Using PBEsol in VASP, we look for the biaxial strain in the (0001) plane that brings the minimum optical phonon frequency of Ti (hcp) to 126.20 cm⁻¹, within 0.50 cm⁻¹. Calculations are available at -2.4, -1.6, -0.8 and 0 % and at no other settings.

A first calculation at -0.8 % yields 123.78 cm⁻¹.

The value is below the target. With only one run, the direction is not yet known, so we try 0 % next, which gives 126.49 cm⁻¹. Since this is close enough to 126.20 cm⁻¹, the search is complete.